Biaxial strain in its plane needed for a target mean nearest-neighbour distance of SbP (single layer)

The question is at which biaxial strain in its plane the mean nearest-neighbour distance of SbP (single layer) comes to 2.4869 Å, within 0.0010 Å. The runs use PBE in GPAW. Calculations can be done at 0, +1.5, +3 and +4.5 % and at no other setting.

The search starts at 0 %. The result is 2.4675 Å.

Result so far: too low. From physics, stretching a crystal usually moves its atoms apart. The search therefore continues with +3 %, which gives 2.4867 Å. The result is close enough to the target. No further run is needed.